**Search over biaxial strain in its plane for the target ionisation energy of SnSe (single layer)**

Runs with LDA in CP2K 2026.2 determine at which biaxial strain in its plane the ionisation energy of SnSe (single layer) equals 4.39 eV, within 0.03 eV. We can run calculations only at 0, +1.2, +2.4 and +4.8 %.

At +1.2 %, the first calculation yields 4.59 eV. The value lies above the target. A single run gives no direction, so we try +2.4 % next and obtain 4.76 eV. The last two runs, joined by a straight line, point to roughly −0.2 %. At 0 %, the nearest available setting, the result is 4.41 eV. This lies within the tolerance of the target, so the search ends here.